At which biaxial strain in the (0001) plane does the band gap of Al4TeSeS2 (P3m1) reach 0.54 eV, within 0.01 eV? Calculations with PBE+D3(BJ) in VASP answer this. Each candidate setting must come from this list: 0, +0.5, +1 and +1.5 %.

The search opens at +1.5 % with a result of 0.72 eV.

The search starts at an extreme setting, and the value there is too high. That leaves only one direction to go. Setting +1 % comes next and yields 0.63 eV.

A straight line through the last two runs reaches the target at about +0.50 %. The nearest available setting is +0.5 %, and it gives 0.54 eV.

That meets the target of 0.54 eV within the tolerance, so no further runs are needed.

For reference, the table gathers all of these runs in the order they happened.

| strain (%) | band gap (eV) |
|---|---|
| 1.5 | 0.72 |
| 1 | 0.63 |
| 0.5 | 0.54 |